Looking through crystals of space group Pmm2 that contain bromine for the required lattice parameter b

Among 14 crystals of space group Pmm2 that contain bromine, I am looking for one with a lattice parameter b of 5.39 Å, within 0.08 Å. I calculate the lattice parameter b one candidate at a time with rev-vdW-DF2 in VASP.

For every candidate I already have the mean atomic mass, given in this table.

| candidate | mean atomic mass (u) |
|---|---|
| MnSnBr2O2 | 60.9 |
| Cr2AsIBr2 | 77.6 |
| Cr4S3Br4O | 53.3 |
| TiMnS2Br2 | 54.5 |
| TiMnBr2O2 | 49.1 |
| TiMnSe2Br2 | 70.1 |
| Cr2BiIBr2 | 99.9 |
| SiH5CBrN2Cl2 | 18.7 |
| CrCoS2Br2 | 55.8 |
| ZrMnBr2O2 | 56.3 |
| TiNiBr2O2 | 49.7 |
| Cr2TeBr2O | 67.9 |
| Cr2PIBr2 | 70.3 |
| CrGaS2Br2 | 57.6 |

To choose the next candidate, I relied on earlier results for crystals of space group Pmm2 that contain bromine: in these, a higher mean atomic mass mostly comes with a larger lattice parameter b.

I started with TiNiBr2O2. Its lattice parameter b comes out as 3.85 Å. Since the result is too low, I moved to Cr2BiIBr2, whose mean atomic mass is higher at 99.9 u. The result is 5.78 Å. Above target, so the next candidate is Cr2AsIBr2, with a lower mean atomic mass of 77.6 u. It gives 5.44 Å. This crystal meets the target of 5.39 Å, and I stopped the search here.